**Which of the crystals that contain boron has the volume per atom we are after?**

The task is to find, among 10 crystals that contain boron, a crystal whose volume per atom is 8.81 Å³ within 0.50 Å³. We use PBE in VASP 6.6.1 and calculate one candidate after the other.

Each candidate comes with a known mean atomic mass, shown in this table.

<table>
<tr><th>candidate</th><th>structure</th><th>mean atomic mass (u)</th></tr>
<tr><td>CrB3S2</td><td>P6_3/mmc</td><td>24.8</td></tr>
<tr><td>BO2</td><td>cubic Laves</td><td>14.3</td></tr>
<tr><td>GaB3Sb4</td><td>I-42m</td><td>73.6</td></tr>
<tr><td>Al3BN2</td><td>P4mm</td><td>20.0</td></tr>
<tr><td>B3AsN2</td><td>I-4m2</td><td>22.6</td></tr>
<tr><td>NaB5</td><td>Immm</td><td>12.8</td></tr>
<tr><td>B3As4</td><td>P-6m2</td><td>47.4</td></tr>
<tr><td>CaB6</td><td>Pmmm</td><td>15.0</td></tr>
<tr><td>SiBN2</td><td>P4/mmm</td><td>16.7</td></tr>
<tr><td>B2Se</td><td>P6_3mc</td><td>33.5</td></tr>
</table>

For crystals that contain boron, a higher mean atomic mass mostly goes with a larger volume per atom, according to earlier results. This helps us decide which candidate to try.

We start with GaB3Sb4. Its volume per atom is 20.90 Å³. Since we are above the target, we move to a lower mean atomic mass and try B2Se, with a mean atomic mass of 33.5 u. This gives 14.63 Å³. That is too high, so the next candidate should have a lower mean atomic mass: BO2, with 14.3 u. It gives 9.21 Å³. This is within the tolerance, so this crystal is the one we were looking for.